A mean nearest-neighbour distance of 2.45 Å, within 0.03 Å, was sought among 13 crystals that contain tantalum by calculating one candidate at a time with optB88-vdW in SIESTA. The following table gives the known mean atomic mass of every candidate.

| candidate | structure | mean atomic mass (u) |
|---|---|---|
| Ta3Nb3W2 | Pmmm | 149 |
| NaLaTa2O6 | Fm-3m | 62 |
| K2SrTa2O7 | I4/mmm | 53 |
| TaNbO5 | Pm | 51 |
| NaLiTaNbO6 | C2 | 40 |
| TaWMo2 | P2/m | 139 |
| LaScTa2O8 | Cm | 56 |
| TaNbV2O8 | C2/m | 42 |
| Ta2NbW3C5 | P1 | 97 |
| TaNbS5 | Amm2 | 62 |
| TaGe2 | P6_222 | 109 |
| TaAg | P4/nmm | 144 |
| KTaO3 | cubic perovskite | 54 |

Among crystals that contain tantalum, a higher mean atomic mass has been found in earlier results to go mostly with a larger mean nearest-neighbour distance, and the choice of candidates was guided accordingly.

First, TaNbO5 was calculated, yielding a mean nearest-neighbour distance of 1.94 Å. A crystal with a higher mean atomic mass was needed after this low value, and TaGe2, at 109 u, was calculated, giving 2.70 Å. By a linear estimate from the two latest results, the target corresponds to a mean atomic mass of about 90 u. The closest remaining candidate, Ta2NbW3C5 at 97 u, yielded 2.15 Å. The search for a crystal with a target of 2.45 Å ended without success. It was inferred from the results and from the guiding rule that the mean atomic mass of such a crystal should lie between 97 u and 109 u. No untried candidate was available in this range, and the closest result recorded was TaGe2's, at 2.70 Å.